### Finding the biaxial strain in the (0001) plane that gives Ba6NaLiN2 (P-6m2) a chosen volume per atom

I tried to determine the biaxial strain in the (0001) plane at which Ba6NaLiN2 (P-6m2) reaches a volume per atom of 39.91 Å³, allowing a deviation of 0.10 Å³. All runs were done with PBEsol in Quantum ESPRESSO. I could only run the calculations at 0, +1, +2 and +3 %.

The first calculation was at +3 %, and the result was 42.22 Å³. Because stretching a crystal usually gives it more volume, and my value was too high, I tried +2 % next and obtained 41.44 Å³. From a linear estimate based on the last two runs, the target should be at about 0.0 %. I ran the closest available setting, 0 %, and got 39.88 Å³. That is close enough to the target of 39.91 Å³, and the search ended after three runs.